It is to be determined at which biaxial strain in the (10-10) plane the volume per atom of SiC (P3m1) reaches 10.577 Å³, within 0.020 Å³. This is answered by calculations with Vashishta in LAMMPS. Runs are possible at the following settings only: -1, 0, +1 and +2 %.

The search is started at +1 %, where 10.439 Å³ is found.

The next setting is +2 %, since the value so far is too low and stretching a crystal usually gives it more volume. The run with +2 % returns 10.579 Å³.

The search therefore ends, the target of 10.577 Å³ having been reached within the tolerance after two runs.

If the results are interpolated, a value of exactly 10.577 Å³ corresponds to a setting of about +1.99 %.